Setting the biaxial strain in the (001) plane to hit a target density for LaRu4P12 (Im-3)

To find the biaxial strain in the (001) plane that gives LaRu4P12 (Im-3) a density of 5.741 g/cm³ (within 0.006 g/cm³), I ran VASP with PBE at several settings. Keep in mind that the settings are limited to -1.5, -1, -0.5 and 0 %.

First I tried −1.5 %. The result was 5.820 g/cm³. So far the value is too high. Since stretching a crystal usually lowers its density, the next setting should be −0.5 %. It gives 5.743 g/cm³. So −0.5 % does it, with 5.743 g/cm³. In total I needed two runs.